Which value of the strain along [001] under uniaxial stress gives CoNiSi4 (C2/m) the required mean nearest-neighbour distance

In this exercise we ask at which strain along [001] under uniaxial stress the mean nearest-neighbour distance of CoNiSi4 (C2/m) reaches 2.301 Å, within 0.001 Å. We answer it with PET-MAD-S 1.6 calculations in UPET. Only the settings -1.5, 0, +1.5 and +3 % are open to us, so we work with these.

At -1.5 %, the first calculation gives 2.283 Å. The value so far is too low. Since stretching a crystal usually moves its atoms apart, the next setting should be 0 %. It gives 2.292 Å. A straight line through the last two runs reaches the target at about +1.5 %. The nearest available setting is +1.5 %, and it gives 2.298 Å. That step helped but fell short. Going on to +3 % gives 2.301 Å. That is close enough to the target of 2.301 Å, and we can stop.